I searched for the biaxial strain in the (0001) plane at which the calculated mean nearest-neighbour distance of Ge (P6_3/mmc) equals 2.472 Å within 0.001 Å. All runs used PBEsol in the unnamed plane-wave code. Only a fixed set of settings could be run, namely 0, +1.5, +3 and +4.5 %.

I began at 0 %, which gave 2.453 Å.

The last result was too low, and because stretching a crystal usually moves its atoms apart, the following run used +3 %. It returned 2.472 Å. Since this value lies within the tolerance, no further runs were needed, and the search took two runs in total.